Take Sr2TiMnO6 (P4/mmm). We change its pressure until the lattice parameter c is 7.59 Å, within 0.01 Å. The calculations are PBEsol, done in VASP 6.6.1. There are runs at 0, 4, 8 and 12 GPa. Those are the only settings we can use.

We start at 0 GPa. The result is 7.64 Å.

The value came out too high. What we know is that pressure usually shortens the lattice parameters. So 8 GPa is the sensible next step. It gives 7.55 Å.

From a straight line through the last two runs, the target sits at roughly 4.4 GPa. Running at 4 GPa, the closest option, gives 7.59 Å.

This is close enough to 7.59 Å. We are done, after three runs.